Identification of a crystal with a specified longitudinal speed of sound among crystals that contain carbon

Among 10 crystals that contain carbon, a crystal with a longitudinal speed of sound of 7.534 km/s ± 0.100 km/s is sought. Candidates are calculated one after another using UPET 0.3.1 at the PET-OMat-S level.

The table below lists the candidates together with their mean atomic mass, which is available beforehand.

```
candidate  structure  mean atomic mass (u)
NbSi5C6         P3m1                 25.45
Zr2TaMoC4       C2/m                 63.42
Ta2MoCN2       P-6m2                 82.98
Si3Ge3PbC        R3m                 65.17
ZrV2CN2         Imm2                 38.86
Si6SnC7        I-4m2                 26.52
HfTaNbC3        I4mm                 81.40
Nb2W3C2N3         Pm                 80.34
Ti12Si4BC      P-62m                 39.42
TiVC2         P4/mmm                 30.71
```

In earlier results for crystals that contain carbon, the mean atomic mass and the longitudinal speed of sound mostly move in opposite directions: a higher mean atomic mass goes with a lower longitudinal speed of sound. This trend is used in selecting the next candidate.

Starting with Ta2MoCN2, a value of 6.741 km/s was obtained.

Being below the target, the result points to a lower mean atomic mass. For Nb2W3C2N3 (mean atomic mass 80.34 u), the calculation gave 7.318 km/s.

As the last result is too low, Zr2TaMoC4, with a lower mean atomic mass (63.42 u), was calculated next and gave 7.526 km/s.

With this result inside the tolerance, the search among the crystals was concluded after three runs.